Screening crystals that contain aluminium for a chosen density

Among 12 crystals that contain aluminium, find one with a density of 7.4 g/cm³ (tolerance 0.2 g/cm³). Calculations: MACE-MPA-0 in MACE, one candidate per run.

The mean atomic mass is already known for each candidate:

```
candidate       structure  mean atomic mass (u)
Al5SbAs4              R3m                  55.6
AlGa6InAs8             Pm                  72.5
Al3Rh2Ir            P-3m1                  79.8
AlNO4              P3_121                  17.5
Al5As4P              Imm2                  46.6
AlNi2Sb              P4mm                  66.5
Ta2Al3             I4/mmm                  88.6
NbAl5Pt2           I4/mmm                  77.2
HfNbAlC            P6_3mc                  77.6
LuAlGaN3             Imm2                  52.3
Al3Cu2              P-3m1                  41.6
Al8In2Sb2As3P5         Cm                  53.4
```

Going by past results for crystals that contain aluminium, those with a higher mean atomic mass mostly show a higher density, and the candidate is chosen accordingly.

Starting with Al3Cu2: 4.7 g/cm³. Fell short. Next, AlNi2Sb, whose mean atomic mass is higher at 66.5 u, gives 7.4 g/cm³. So this one matches 7.4 g/cm³, and the search ends here.